The aim of this series of runs is to find the share of Sn replaced by Zr at which the density of Sn3PbO8 (Cmmm) reaches 7.44 g/cm³, within 0.06 g/cm³. Each run is a SevenNet-0+D3(BJ) calculation in SevenNet 0.13.0. Runs can be carried out at 0, 33.3, 66.7 and 100 % and at no other settings.

A first calculation at 33.3 % returns 7.04 g/cm³. Because the value falls short of the target and the right direction cannot be told from a single run, a second run is placed at 0 %, with the result 7.44 g/cm³. With this the search was complete, since the result is within the tolerance.